Selection by elastic constant C11 within crystals of space group Pm-3m

This section reports on a search among 10 crystals of space group Pm-3m for one with an elastic constant C11 of 88.1 GPa, with a tolerance of 5.0 GPa. Each candidate is calculated in turn with r2SCAN in VASP.

The candidates and their volumes per atom, as known from earlier calculations, are summarised below.

| candidate | volume per atom (Å³) |
|---|---|
| Y3TlP4 | 23.157 |
| Y3GaP4 | 22.112 |
| Y3AlP4 | 21.816 |
| Mg3CdO4 | 10.586 |
| Y3InP4 | 22.717 |
| Hf4CN3 | 11.707 |
| CdSn3S4 | 23.301 |
| Sn3PbS4 | 25.067 |
| Sc3AlSi | 24.567 |
| In | 28.143 |

Within crystals of space group Pm-3m, earlier results suggest that the elastic constant C11 is mostly lower where the volume per atom is larger. The candidates are chosen with this in mind.

The first candidate is Y3TlP4, whose elastic constant C11 comes out as 177.4 GPa. As the value is too high, the search moved to a larger volume per atom, taking In (28.143 Å³). The outcome was 86.0 GPa. This crystal is therefore the one sought, and the search is concluded after two runs.